This search asks at which biaxial strain in the (001) plane Si3Ge3N8 (C2) reaches a strain normal to the plane of 0.49 %, within 0.10 %. Quantum ESPRESSO with PBEsol supplies the values. The available runs use -1.6, -0.8, +0.8 and +1.6 %, and nothing lies in between.

We start at +0.8 % and obtain −0.48 %. So far the value is too low. We know that a crystal that is stretched in a plane usually gets thinner across it. This points to −1.6 % as the next setting, and it yields 0.95 %. A linear estimate from the last two runs puts the target near −0.83 %. We run the nearest available setting, −0.8 %, and obtain 0.48 %. The search ends here, since the result matches 0.49 % within the tolerance.